Finding the biaxial strain in the (0001) plane at which Cs2ClF (R-3m) reaches a target density

The task is to find the biaxial strain in the (0001) plane at which Cs2ClF (R-3m) has a density of 3.865 g/cm³, to within 0.006 g/cm³. Each run uses r2SCAN in VASP. Runs can only be done at -1.2, 0, +1.2 and +2.4 %. Nothing in between is available.

The search begins at 0 %, with a result of 3.903 g/cm³. So far the result is too high. It is known that stretching a crystal usually lowers its density. This points to +2.4 % as the next setting, and it gives 3.825 g/cm³. A straight line through the two latest runs crosses the target at about +1.2 %. The run at +1.2 %, nearest to this, gives 3.862 g/cm³. The target of 3.865 g/cm³ is met within the tolerance, and the search finishes after three runs.